## The band gap of CdSi2SnO6 (C2/c) and the biaxial strain in the (001) plane needed to reach a given value

Our aim is to find the biaxial strain in the (001) plane at which CdSi2SnO6 (C2/c) has a band gap of 3.59 eV, within 0.02 eV. To this end we carry out a series of r2SCAN calculations in VASP 6.6.1. In answering this, we are restricted to the settings at which a run can be made, namely -2.4, -1.2, 0, +1.2 and +2.4 %.

The first run, at 0 %, gives 3.41 eV.
Since the result is too low and one point does not reveal the direction, we try -1.2 % next and obtain 3.50 eV.
If we draw a straight line through the last two results, it meets the target at roughly -2.4 %. We therefore run at -2.4 %, the closest setting available, and obtain 3.59 eV.
The result therefore lies close enough to the target of 3.59 eV, and we stop after three runs.